## The work function across films with (101) faces and the search for a desired value

Calculations with the unnamed code, using PBEsol, are performed candidate by candidate in order to find which of 11 films with (101) faces has a work function of 3.09 eV, within 0.09 eV.

From earlier work, the mean nearest-neighbour distance is available for each of the candidates, and is collected in the following table.

```
candidate         crystal structure                     film  mean nearest-neighbour distance (Å)
Ti4NbRu5(101)                  P4/m                    5.6 Å                                 2.47
Zr2Fe(101)                   I4/mcm                    8.3 Å                                 2.51
Al4Ni5Cu(101)                P4/mmm                   11.3 Å                                 2.42
Sc2Sb(101)                   P4/nmm                    7.3 Å                                 2.83
NiRuSi4(101)                 P4/mmm                    6.4 Å                                 2.31
Th4AlIn(101)                      –   9 Å, In at the surface                                 3.06
Zr2Hf13Si10(101)                  –   8 Å, Zr at the surface                                 2.60
TlNi2S2(101)                 I4/mmm                   10.7 Å                                 2.32
Y2BiO2(101)                  I4/mmm                   11.1 Å                                 2.38
AlW2Ge3(101)                      –  12 Å, Al at the surface                                 2.61
AlNiRuSi3(101)                    –  13 Å, Al at the surface                                 2.32
```

Among films with (101) faces, a larger mean nearest-neighbour distance has generally gone together with a smaller work function in earlier results. The search makes use of this.

Starting with TlNi2S2(101), one obtains a work function of 4.87 eV.

This is too high, so a crystal with a larger mean nearest-neighbour distance is taken next: Sc2Sb(101), whose mean nearest-neighbour distance is 2.83 Å. It gives 2.62 eV.

The next candidate, AlW2Ge3(101), has a smaller mean nearest-neighbour distance, namely 2.61 Å, since the last result was too low. Its value is 4.44 eV.

After three runs, the search ends without a match. The rule that guided it, together with the values obtained, points to a mean nearest-neighbour distance between 2.61 Å and 2.83 Å for a target of 3.09 eV, but no candidate left untried lies in that range. Of the crystals computed, Sc2Sb(101) came closest, with 2.62 eV.